The task is to find one of 11 point defects in crystals that contain rhodium whose change in volume per atom is 0.564 %, within 0.040 %. The change in volume per atom is obtained from calculations with r2SCAN+rVV10 in the unnamed code, made for a single candidate at a time.

The distance to the site's neighbours of each candidate is already known from earlier calculations and is listed in the following table.

\begin{tabular}{lrrr}
\hline
candidate & crystal structure & defect & mean distance to neighbours (Å) \\
\hline
MnAl2FeRh4 & P4/mmm & Mg-doped, cell of 32 atoms & 2.617 \\
RhMo & R-3m & Pt-doped, −1\% biaxial strain in the (0001) plane, cell of 32 atoms & 2.737 \\
Al4Ni3Rh & P4/mmm & Mn-doped, cell of 32 atoms & 2.456 \\
Al4RhRu3 & Im-3m & Cu-doped, cell of 32 atoms & 2.607 \\
Ti2Rh & I4/mmm & 5.56\% Nb & 2.898 \\
Cr3Rh & Pm-3n & Cu-doped, cell of 32 atoms & 2.497 \\
Rh & fcc & Co-doped, cell of 27 atoms & 2.650 \\
Rh3W & P6\_3/mmc & Ta-doped, cell of 24 atoms & 2.720 \\
ThRh2Si2 & I4/mmm & Bi-doped, cell of 25 atoms & 2.686 \\
CaRh2 & cubic Laves & Pd-doped, cell of 24 atoms & 2.682 \\
Rh3Se8 & R-3 & Ni-doped, cell of 33 atoms & 2.496 \\
\hline
\end{tabular}

For point defects in crystals that contain rhodium, earlier results suggest a simple guide: a larger distance to the site's neighbours usually comes with a larger change in volume per atom. The choice of candidates follows this rule.

The first candidate is Co-doped Rh, whose change in volume per atom comes out as -0.529 %. Being too low, this points towards a larger distance to the site's neighbours. The candidate Ta-doped Rh3W, with a distance to the site's neighbours of 2.720 Å, gives 0.422 %. The last two results, read as a straight line, place the target at a distance to the site's neighbours of about 2.730 Å. This points to Pt-doped RhMo, the nearest of the remaining candidates at 2.737 Å, which gives 0.183 %. The result for Pt-doped RhMo has moved away from the target, against the rule of thumb, so the distance to the site's neighbours cannot be all that counts. The search nevertheless goes on. Being too low, this points towards a larger distance to the site's neighbours. The candidate Ti2Rh with 5.56% Nb, with a distance to the site's neighbours of 2.898 Å, gives 0.540 %. That agrees with 0.564 % within the tolerance, so this crystal is the one we were looking for.